The aim of this part was to find the biaxial strain in the (100) plane at which the density of Si10GeSn (Cm) reached 3.11 g/cm³, within 0.01 g/cm³. To answer this, calculations were run with r2SCAN in VASP. For this question, the available settings were -3, -2, -1 and 0 %, and each run used one of these values.

The first setting tried was 0 %, and the result was 3.06 g/cm³.

At this point the value was too low. From physics, stretching a crystal usually lowers its density. Following this, -1 % was run next and gave 3.11 g/cm³.

The result was within the tolerance, and the search ended here after two runs.